We search 14 crystals that contain selenium for a mean nearest-neighbour distance of 2.70 Å, within 0.02 Å. Candidates are calculated one by one with PBE+D3(BJ) in GPAW. The table gives the known mean atomic mass of each candidate.

```
candidate     structure  mean atomic mass (u)
HfTeSe            P-3m1                128.35
Mo2SeS3          P2_1/m                 61.18
SiGe2SnSe4S4         Pm                 61.35
TiGeSeS3           P3m1                 49.27
Hf2TeSe3           P3m1                120.25
Bi2Te2Se           P2/m                150.43
ZrSn2Se2S4         P3m1                 68.31
Al2SeS            P-3m1                 41.25
Al2SeS             P3m1                 41.25
GaSe             P6_3mc                 74.35
BiSbTeSe2           R3m                123.26
Mo2Se3S          P2_1/m                 76.81
Hf3Te2Se4         P-3m1                122.95
W2Mo2TeSe4S3         Pm                 91.60
```

Among crystals that contain selenium, those with a higher mean atomic mass mostly have a larger mean nearest-neighbour distance, according to earlier results. The search follows this.

1. SiGe2SnSe4S4 is tried first. Its mean nearest-neighbour distance is 2.46 Å.
2. Since the value is too low, the next candidate has a higher mean atomic mass. That is W2Mo2TeSe4S3, with 91.60 u. Its result is 2.47 Å.
3. The result falls short of the target, so a higher mean atomic mass is needed. HfTeSe has 128.35 u and gives 2.73 Å.
4. A straight line through the last two results puts the target at a mean atomic mass of about 124.11 u. The closest remaining candidate is BiSbTeSe2, at 123.26 u. It gives 2.90 Å.
5. The rule of thumb failed for BiSbTeSe2. Its result is further from the target, so mean atomic mass is not the whole story. The search continues. We need to come down, so we choose Hf2TeSe3, whose mean atomic mass is lower, at 120.25 u. This gives 2.70 Å.

That matches the target of 2.70 Å. The search ends here.